# Which of the crystals of space group Cm that contain arsenic has the wanted bulk modulus

Using PET-OMat-S in UPET, I went through 12 crystals of space group Cm that contain arsenic one at a time to find one with a bulk modulus of 41.49 GPa, allowing 1.00 GPa. Values of volume per atom for all candidates were available from earlier calculations, as follows:

| candidate | volume per atom (Å³) |
|---|---|
| In5Sb2AsP2 | 30.86 |
| Sr2Ca2LiGaAs4 | 26.54 |
| Al3GaIn2Sb5As | 30.99 |
| Al5Sb3AsP | 26.69 |
| GaIn2AsP2 | 25.56 |
| MnSnSbAsO8 | 14.21 |
| AlB3Bi2As2 | 19.74 |
| Al4SbAs2P | 24.37 |
| In4SbAs2P | 30.47 |
| Ga4SbAs2P | 24.53 |
| Ga3In3Sb5As | 32.04 |
| Al5InAs2N4 | 14.97 |

In earlier results for crystals of space group Cm that contain arsenic, the bulk modulus was mostly lower when the volume per atom was larger, which I used to pick the next candidate. I started with Al5Sb3AsP, which gave 57.15 GPa. That was too high, so I took a crystal with a larger volume per atom next: In5Sb2AsP2, with a volume per atom of 30.86 Å³. It gave 45.67 GPa. The result was above the target, so the next candidate needed a larger volume per atom. I chose Ga3In3Sb5As (32.04 Å³), which gave 41.21 GPa. The result was within the tolerance, so the search among the crystals ended here after three runs.